Which of 10 crystals that contain titanium has a density of 9.1 g/cm³, within 0.2 g/cm³? To answer this, we calculate the density of one candidate after another with PBEsol in the unnamed code.

The known values of the mean atomic mass for the candidates are given in the following table.

| candidate | mean atomic mass (u) |
|---|---|
| HfTiNbN3 (I4mm) | 60.21 |
| ZrTiPb2O6 (I4/m) | 64.95 |
| Ca2TiCrO6 (P4/mmm) | 27.60 |
| Ti6NO (P-31c) | 39.65 |
| Ti2CrN3 (C2/m) | 31.63 |
| Ti2NiSe2S2 (C2/m) | 53.78 |
| TiCo2Ge (Heusler) | 59.59 |
| Hf2Ti5NbSi8 (Pmm2) | 57.12 |
| TiCoIr (Imma) | 99.67 |
| TiNbRhMo (F-43m) | 84.91 |

Among crystals that contain titanium, a higher mean atomic mass has mostly gone together with a higher density in earlier results. We use this tendency to choose among the candidates.

For Hf2Ti5NbSi8, the first candidate, the density is found to be 6.2 g/cm³. As the result is too low, we proceed to TiNbRhMo, whose mean atomic mass of 84.91 u is higher. The calculation gives 9.2 g/cm³. The result matches the target of 9.1 g/cm³ within the tolerance, so this is the crystal we were looking for.